Finding a crystal with a given longitudinal speed of sound among crystals of three elements

This section identifies which of 8 crystals of three elements has a longitudinal speed of sound of 8.3 km/s, within 0.1 km/s. We calculated candidates one by one with MACE-MPA-0 in MACE. For each candidate, the volume per atom is known from earlier calculations, as shown in the following table.

| candidate | structure | volume per atom (Å³) |
|---|---|---|
| Ca3SnSe4 | Pmmm | 27.1 |
| Zr5Bi3P | P6_3/mcm | 22.1 |
| SnSiO4 | F-43m | 22.9 |
| Lu2Si3O9 | P6_3/mcm | 13.0 |
| LuTaO4 | Pc | 12.3 |
| CaTeO4 | P6_222 | 19.0 |
| In2SbP | P-4m2 | 31.2 |
| TaNb5N6 | P-62m | 10.9 |

Earlier results for crystals of three elements show that those with a larger volume per atom mostly have a lower longitudinal speed of sound. We used this to guide the choice.

For LuTaO4, the first candidate, the longitudinal speed of sound is 5.0 km/s.

The result falls short of the target. TaNb5N6, with its smaller volume per atom of 10.9 Å³, gives 8.3 km/s.

The result lies within the tolerance. This crystal is the one sought for a target of 8.3 km/s, found after two runs.